Setting the density of Pd2Si (P-62m) by way of the share of Si replaced by Ge

We look for the share of Si replaced by Ge that brings the density of Pd2Si (P-62m) to 9.9 g/cm³ (tolerance 0.1 g/cm³), calculating with MACE-MPA-0 in MACE 0.3.16. The available settings are 0, 33.3, 66.7 and 100 %, and no others.

The search begins at 0 %, with a result of 9.2 g/cm³. We started at the end of the range, and the result came out too low. That leaves settings on one side only. Next is 33.3 %, which gives 9.6 g/cm³. Going by a straight line through the last two results, the target should be near 58 %. At 66.7 %, the nearest setting, we get 9.9 g/cm³. That is within the tolerance, so the search stops here.

The table below lists every run so far, earliest first.

```
share replaced (%)  density (g/cm³)
0                               9.2
33.3                            9.6
66.7                            9.9
```